Calculations with PBEsol in GPAW are made for one candidate at a time, to find which of 12 crystals of three elements has a volume per atom of 13.5 Å³ within 0.9 Å³.

The table below gives the mean atomic mass, which is known beforehand for each candidate.

```
candidate          mean atomic mass (u)
MgHg2Te3 (I-4m2)                 134.71
Ni3PtSi4 (R3)                     60.44
In5Sb2P3 (Cm)                     91.05
ScAuO2 (P6_3/mmc)                 68.48
SrZrBi2 (R-3m)                   149.20
InBiTe2 (R-3m)                   144.75
Al5BiP4 (I-4)                     46.78
HfSi3O8 (Immm)                    32.56
RbBiSe2 (R-3m)                   113.10
ScMn4Al8 (I4/mmm)                 36.97
Si3Ge3N8 (C2)                     29.59
CsKH2 (R-3m)                      43.51
```

Among crystals of three elements, a larger volume per atom is mostly seen where the mean atomic mass is higher, according to earlier results. This guides the selection. A volume per atom of 34.1 Å³ is obtained for the first candidate, MgHg2Te3. This is too high, so a crystal with a lower mean atomic mass is taken next: HfSi3O8, with 32.56 u. It gives 9.2 Å³. With a straight line through the last two results, the target is placed at a mean atomic mass of about 50.20 u. Of the candidates left, Al5BiP4 is nearest, at 46.78 u, and the result is 22.3 Å³. Linear estimation from the last two results gives a mean atomic mass of about 37.23 u. The nearest remaining candidate, ScMn4Al8 (36.97 u), is calculated and gives 14.0 Å³. The crystal sought is thus found after four runs.